# Screening crystals that contain gallium by band gap

Goal: a band gap of 5.08 eV, to within 0.10 eV. The candidates are 11 crystals that contain gallium. G0W0@PBEsol calculations in VASP are run for one at a time. The structures were relaxed beforehand with PBE, a different method.

We already have the mean atomic mass for all candidates:

\begin{tabular}{lr}
\hline
candidate & mean atomic mass (u) \\
\hline
Sc2GaN3 (P-3m1) & 34 \\
Ga3As2P (Imm2) & 65 \\
GaP (zinc blende) & 50 \\
ScGaCu2O4 (P-3m1) & 38 \\
ScGaO3 (R32) & 33 \\
Al2GaInN4 (P-42m) & 37 \\
AlGaCu2O4 (C2/m) & 36 \\
LaYGa2O6 (P4/mmm) & 46 \\
AlGaBN3 (P3m1) & 25 \\
Al5GaN6 (P31m) & 24 \\
Al3GaSb2As2 (Fmm2) & 68 \\
\hline
\end{tabular}

A rule from earlier results applies to crystals that contain gallium. Those with a higher mean atomic mass mostly have a smaller band gap. So the mean atomic mass guides the choice.

1. We start with AlGaCu2O4. The result is 2.36 eV.
2. Below target, so the search turns to a lower mean atomic mass. Al5GaN6 has 24 u and gives 5.11 eV.

The result matches 5.08 eV within the tolerance. The search among the crystals stops here.